For Hf2CdAg (P4mm), we look for the biaxial strain in the (001) plane that brings the mean nearest-neighbour distance to 2.9832 Å, within 0.0006 Å. Each run uses PBE in VASP. The runs are limited to -1.5, 0, +1.5 and +3 %, and nothing in between.

Running first at 0 %, we get 2.9893 Å. That lands above the target. To see which way to go, we run a second time at +3 % and get 2.9833 Å. This one lands close enough to 2.9832 Å, inside the tolerance, and the search ends.